### Finding a match in band gap among crystals that contain nitrogen

Among 14 crystals that contain nitrogen, I looked for one with a band gap of 1.129 eV, give or take 0.100 eV. Each candidate was calculated separately with MS2 in VASP 6.6.1. Before these calculations, the structures had been relaxed with PBEsol, which is another method.

For each candidate, the mean atomic mass is already available:

```
candidate    structure  mean atomic mass (u)
ScAlN2            R-3m                 24.99
SnC5N8             I-4                 20.77
AlGa2BN4            Pm                 29.16
Zr3Hf3C2N2          R3                 86.12
GaBiN2            R-3m                 76.68
Si3N4           P6_3/m                 20.04
BaSrNF             R3m                 64.49
TaWN2            P-6m2                 98.20
Ca2MgHgI2N2       Cmm2                 73.36
GaInN2           P-4m2                 53.14
HfW5N6            C2/m                 98.48
ScGaN2            R-3m                 35.67
AgHg2N          P4/mmm                130.76
Lu3AlN           Pm-3m                113.18
```

For crystals that contain nitrogen, earlier results suggest that those with a higher mean atomic mass mostly have a smaller band gap. That helps narrow down which candidate to try.

I started with HfW5N6, which gives 0.000 eV. Since the result is below the target, I picked a crystal with a lower mean atomic mass, BaSrNF with 64.49 u, and got 1.672 eV. The linear estimate from the last two results is a mean atomic mass of about 75.53 u. GaBiN2 comes closest among those left, with 76.68 u, and gives 0.000 eV. A straight-line fit to the last two points suggests a mean atomic mass of about 68.45 u. That makes Ca2MgHgI2N2 (73.36 u) the best remaining pick, and it comes out at 1.102 eV. It's within the tolerance, so this is the one. Total: four runs.